At which biaxial strain in the (0001) plane does the volume per atom of CsKBr2 (P-3m1) reach 40.382 Å³, within 0.060 Å³? This is answered with PBEsol calculations in SIESTA 5.4.2. The available settings are limited to -0.75, 0, +0.75 and +1.5 %.

At 0 % the result is 40.044 Å³.

The result so far is too low, and stretching a crystal usually gives it more volume. This points to +0.75 %, which gives 40.419 Å³. This is within tolerance. The search ends.